Sought: the pressure at which MgHgS2 (P-4m2) has a lattice parameter a of 4.090 Å, within 0.002 Å. Calculated with LDA in CP2K. Runs are possible only at the following settings: 0, 1, 2 and 4 GPa.

The first run, at 0 GPa, gives 4.104 Å.

The value so far is too high. Since pressure usually shortens the lattice parameters, the next run uses 1 GPa, which gives 4.090 Å.

The result is within the tolerance, and the search stops.